**NiCl2 (R-3m): setting the mean nearest-neighbour distance by way of the pressure**

We want the pressure at which NiCl2 (R-3m) has a mean nearest-neighbour distance of 2.3680 Å, give or take 0.0020 Å. To find it we run PET-OMat-S+D3(BJ) calculations with UPET. Keep in mind, though, that runs are possible at 0, 1.5, 3 and 4.5 GPa and nowhere in between.

Beginning at 4.5 GPa, the result is 2.3426 Å. The value so far is too low, and since pressure usually brings the atoms closer together, the next setting to try is 3 GPa, which gives 2.3544 Å.

Following a straight line through the last two results lands us near 1.3 GPa. Running at the closest setting, 1.5 GPa, we get 2.3678 Å. So we have hit the target of 2.3680 Å within the tolerance, and it took three runs in total.

Here are all of those runs again, listed in the order we did them.

| pressure (GPa) | mean nearest-neighbour distance (Å) |
|---|---|
| 4.5 | 2.3426 |
| 3 | 2.3544 |
| 1.5 | 2.3678 |